Question: at which pressure does the band gap of Na2Pb2I3Cl3 (P-4m2) reach 1.5 eV, within 0.1 eV? Answered by calculations with PBE in Quantum ESPRESSO 7.5. Given: calculations can be carried out at 0, 0.5, 1 and 2 GPa and at no intermediate or further setting.

First run, at 0 GPa: 2.0 eV. Since the first run already sat at an end of the range and came out too high, every remaining candidate lies on one side of it. Next: 1 GPa. Result: 1.8 eV.

A straight line through the last two runs reaches the target at about 2.50 GPa. The nearest available setting is 2 GPa, which gives 1.5 eV. The result lies within the tolerance around the target 1.5 eV. The search stops after three runs.